# Choosing the biaxial strain in the (001) plane that gives Li6ZnO4 (P4_2/nmc) a target minimum direct gap

The aim is to find the biaxial strain in the (001) plane at which the minimum direct gap of Li6ZnO4 (P4_2/nmc) reaches 5.56 eV within 0.01 eV. Each run uses mBJ in VASP. All crystal structures had previously been relaxed using PBE. Only the settings 0, +0.5, +1 and +1.5 % are available for calculation.

The first run, at 0 %, gives 5.61 eV.
At the starting setting, which lies at one end of the range, the value came out too high. All remaining candidates lie on one side of this setting. Of these, +1 % was run next. Its result is 5.51 eV.
A linear estimate from the last two runs places the target near +0.50 %. The run at +0.5 %, the nearest available setting, gives 5.56 eV.
This is within the tolerance. The search is complete.